Searching crystals that contain indium for a wanted elastic constant C44

Question: which of 14 crystals that contain indium reaches an elastic constant C44 of 53 GPa, to within 2 GPa? Candidates are run one after another with SevenNet-l3i5 in SevenNet.

Here is the formation energy for each candidate, taken from earlier calculations.

| candidate | formation energy (eV/atom) |
|---|---|
| YGaIn2N4 (I-4) | -0.412 |
| LiInTe2 (R-3m) | -0.529 |
| In2Ni (I4/mcm) | -0.163 |
| YInP2 (P4/mmm) | -0.774 |
| InSb (zinc blende) | -0.114 |
| Eu3In2O5F2 (I4/mmm) | -2.444 |
| RbIn6Ni4 (P-6m2) | -0.011 |
| YInN2 (R-3m) | -0.771 |
| InAuPdSn (P3m1) | -0.368 |
| Sc2GaInO6 (R3) | -2.575 |
| ScGaInN3 (P3m1) | -0.520 |
| AlGaIn2N4 (P3m1) | -0.364 |
| In3Ni2Cu3Pd4 (P3m1) | -0.213 |
| Y2Sc3InN6 (P3m1) | -1.479 |

Among crystals that contain indium, a higher formation energy has mostly gone with a lower elastic constant C44 in earlier results, and the search uses that as a guide.

1. Starting with InSb, we get 15 GPa.
2. Since that is too low, we pick Y2Sc3InN6, whose formation energy is lower at -1.479 eV/atom. Its result is 97 GPa.
3. Drawing a straight line through the last two points, the target should sit near a formation energy of -0.747 eV/atom. YInN2 is nearest among those left, with -0.771 eV/atom, and comes out at 66 GPa.
4. A linear estimate from the last two results points to a formation energy of about -0.474 eV/atom. The closest remaining candidate is ScGaInN3, at -0.520 eV/atom, and it gives 53 GPa.

This is the crystal the search was after, found after four runs.